The 12 crystals that contain aluminium are searched for an effective electron mass of 0.198 mₑ, within 0.010 mₑ, by calculating one candidate at a time with TASK in VASP. Geometries come from a prior relaxation with HSE06. The band gap of each candidate is known from earlier calculations:

<table>
<tr><th>candidate</th><th>band gap (eV)</th></tr>
<tr><td>MgAlNO (Pmc2_1)</td><td>4.725</td></tr>
<tr><td>SrAlGaSe4 (P4/nbm)</td><td>2.918</td></tr>
<tr><td>LaAlO3 (cubic perovskite)</td><td>4.855</td></tr>
<tr><td>YScAlInN4 (P2/m)</td><td>2.357</td></tr>
<tr><td>ZnAlGaSiAs4 (I-4)</td><td>2.210</td></tr>
<tr><td>AlGaTeS2 (Imm2)</td><td>2.982</td></tr>
<tr><td>YAlIn2N4 (Cmmm)</td><td>1.369</td></tr>
<tr><td>Al2CuAuSe4 (I-4)</td><td>1.720</td></tr>
<tr><td>AlCuSe2 (I-42d)</td><td>2.359</td></tr>
<tr><td>Al2TeS2 (I4_1md)</td><td>3.816</td></tr>
<tr><td>AlBN2 (R3m)</td><td>4.364</td></tr>
<tr><td>ZnAlNO (Pmc2_1)</td><td>3.346</td></tr>
</table>

Earlier results for crystals that contain aluminium show that a larger band gap mostly goes with a larger effective electron mass. This guides the choice among the candidates. ZnAlNO comes first and gives 0.305 mₑ. The result is too high, so AlCuSe2 follows, with a smaller band gap of 2.359 eV. It yields 0.194 mₑ. The result is within the tolerance, and this crystal is the one sought.